## Target ionisation energy within a set of films that contain lanthanum

We look for a crystal among 8 films that contain lanthanum with an ionisation energy of 4.8 eV, to within 0.1 eV. Each run covers one candidate, with r2SCAN in VASP 6.6.1. Structures come from an earlier relaxation with PBEsol.

Earlier calculations give the following band gap for the candidates:

| candidate | crystal structure | film | band gap (eV) |
|---|---|---|---|
| La3YO6(010) | Cm | 5.8 Å | 3.0 |
| La2Si3N4O3(100) | P-42_1m | 11.7 Å | 2.3 |
| LaH2F(11-20) | P6/mmm | 4.1 Å | 3.7 |
| LaSb(110) | rock salt | 4.6 Å | 1.1 |
| La2MgHfSeO5(11-20) | – | 11 Å, Se at the surface | 3.1 |
| La2MgHfSO5(11-20) | – | 11 Å, S at the surface | 3.5 |
| La2YCu3O6(110) | C2/m | 10.8 Å | 2.6 |
| LaSbTe(100) | – | 9 Å, Te at the surface | 0.3 |

In earlier results for films that contain lanthanum, the ionisation energy is mostly higher where the band gap is larger. This is used to pick candidates. Starting with La2YCu3O6(110), we obtain an ionisation energy of 3.9 eV. The value falls short, so we choose a larger band gap. La2MgHfSO5(11-20), with 3.5 eV, gives 7.3 eV. Linear estimate from the last two results: band gap about 2.8 eV. Nearest remaining: La3YO6(010), with 3.0 eV, giving 4.0 eV. A straight line through the last two results meets the target at a band gap of about 3.1 eV, so we calculate La2MgHfSeO5(11-20), the nearest remaining at 3.1 eV, and get 7.1 eV. The search has ended without a match. The results so far and the search rule put the wanted band gap between 3.0 eV and 3.1 eV, but no untried candidate falls in that range. The closest result came from La3YO6(010), with 4.0 eV.